**Screening crystals of two elements for a target density**

The task is to find, among 11 crystals of two elements, a crystal whose density is 5.259 g/cm³ to within 0.600 g/cm³. The density is computed with EAM in LAMMPS 22 Jul 2025, one crystal after another. The table lists the mean atomic mass of the candidates, which is known in advance.

| candidate | structure | mean atomic mass (u) |
|---|---|---|
| FePd | C2/m | 81 |
| Ta2Mo | Fmmm | 153 |
| Ag2Au7 | P-31m | 177 |
| PdPt5 | P-6m2 | 180 |
| FeMo | CsCl type | 76 |
| Al7Pt | I4/mmm | 48 |
| ReW3 | Pm-3n | 184 |
| Al5Cu6 | C2/c | 47 |
| Au3Pd | I4/mmm | 174 |
| Al2Pb | CdI2 type | 87 |
| ZrW | Cmmm | 138 |

In earlier work on crystals of two elements, crystals with a higher mean atomic mass mostly had a higher density. We rely on this trend, within crystals of two elements, to pick the next candidate.

1. We start with ZrW and obtain 12.319 g/cm³.
2. The value exceeds the target. Next is FeMo, with a lower mean atomic mass, namely 76 u. The calculation gives 9.240 g/cm³.
3. That is too high, so the next candidate has a lower mean atomic mass: Al5Cu6, with 47 u. It gives 5.426 g/cm³.

The search ends here, since this is the crystal we wanted.